The goal was to find, among 13 sheets that contain zirconium, a crystal with an ionisation energy of 5.72 eV, give or take 0.06 eV. Candidates were calculated one by one with PBE+D3(BJ) in VASP.

Previous calculations supplied the starting point, namely the band gap of each candidate, listed here.

| candidate | form | band gap (eV) |
|---|---|---|
| ZrHf2S6 | 2 layers | 1.067 |
| ZrHfSe3S | 2 layers | 0.416 |
| ZrHf2Se3S3 | single layer | 0.662 |
| ZrNCl | 3 layers | 1.802 |
| Zr2TiSnN4Cl4 | single layer | 1.385 |
| ZrSe3 | single layer | 0.259 |
| ZrSnN2Cl2 | single layer | 1.386 |
| ZrHfSe4 | single layer | 0.391 |
| ZrHf2TiS8 | single layer | 0.625 |
| ZrHfSnSe6 | 2 layers | 0.308 |
| ZrCl2 | single layer | 0.959 |
| ZrSe2 | 4 layers | 0.197 |
| ZrHfSn2S8 | 2 layers | 1.236 |

Previous calculations on sheets that contain zirconium had shown a tendency for the ionisation energy to be higher when the band gap was larger. That tendency guided which candidate came next.

The search began with ZrHf2TiS8, which gave 6.18 eV. That was too high, so the next candidate had a smaller band gap: ZrHfSnSe6, with 0.308 eV. It gave 5.70 eV. This crystal met the target, and the search ended there.